# Locating the share of Se replaced by Te at which Sb8Se5S7 (Pm) reaches a target density

Using VASP 6.6.1 with PBE+D3(BJ), we locate the share of Se replaced by Te at which Sb8Se5S7 (Pm) reaches a density of 5.60 g/cm³ to within 0.01 g/cm³. The available settings are limited to 0, 20, 60, 80 and 100 %.

At 60 %, the first calculation yields 5.54 g/cm³.

The result lies below the target, so we probe 100 % to see which way the value moves. This run gives 5.62 g/cm³.

Since the results at 60 % and 100 % bracket the target, we calculate at 80 % in between and obtain 5.60 g/cm³.

This lies within the tolerance of the target, and the search ends here.